At what biaxial strain in the (010) plane does the density of W3MoSe2S6 (Imm2) come to 7.835 g/cm³? A result within 0.030 g/cm³ is accepted, and each run is made with PBE+D3(BJ) in VASP. The settings at which a calculation may be performed are restricted to -2, -1, 0, +1 and +2 %.

A starting value of 7.534 g/cm³ is obtained at +1 %.
It is known that stretching a crystal usually lowers its density. With the current value too low, the setting is therefore moved to 0 %, and 7.660 g/cm³ is obtained.
Drawing a straight line through the two most recent results places the target at about -1.4 %. The calculation is carried out at -1 %, the setting closest to this, giving 7.788 g/cm³.
A further step in the same direction is needed. At -2 %, the calculation gives 7.919 g/cm³.
The target of 7.835 g/cm³ cannot be met with the available settings. It falls between the results for the adjacent settings -2 % and -1 %, neither of which is close enough. The setting -1 % is the nearest, with 7.788 g/cm³. By straight-line interpolation, the target would be reached at about -1.4 %.